**Determination of the pressure that yields a target mean nearest-neighbour distance in ZrTi4N5 (Immm)**

Using UPET at the PET-MAD-S 1.6 level, we search for the pressure at which the mean nearest-neighbour distance of ZrTi4N5 (Immm) equals 2.1229 Å within 0.0008 Å. Runs could be performed exclusively at 0, 1.5, 3 and 6 GPa, and no intermediate settings were considered.

A first calculation is made at 3 GPa, giving 2.1190 Å.

The value obtained so far is too low. Since pressure usually brings the atoms closer together, the next run used 1.5 GPa, which gave 2.1230 Å.

The value thus meets the target of 2.1229 Å within the stated tolerance, and the search ends here after two runs.

Between the runs, a value of exactly 2.1229 Å is expected near 1.54 GPa.